For HfCd2 (P6_3/mmc), the aim is to find the biaxial strain in the (0001) plane at which the volume per atom comes to 20.0 Å³ within 0.1 Å³. Calculations with PET-MAD-S 1.6, carried out in UPET 0.3.1, settle the matter. At our disposal are runs at the settings -2, -1, 0, +1 and +2 % and at no others, and it is within this set that the answer has to be found.

The first run, at 0 %, gives 20.6 Å³. It is known that stretching a crystal usually gives it more volume. With the current value too high, this fixes the side on which the search must continue, and the run with -2 % returned 20.1 Å³. The result falls within the tolerance of the target, and the search is complete after two runs.